Target: a mean nearest-neighbour distance of 2.3650 Å for Si9Ge5 (C2), within 0.0010 Å. The setting to vary is the biaxial strain in the (001) plane. All runs use r2SCAN in VASP. Only -0.8, 0, +0.8 and +1.6 % can be used. Other settings are not available for runs.

At +0.8 %, the first calculation gives 2.3834 Å. The value so far is too high. It is known that stretching a crystal usually moves its atoms apart. The next setting is therefore -0.8 %. It gives 2.3655 Å. That is close enough to 2.3650 Å. No further runs are needed.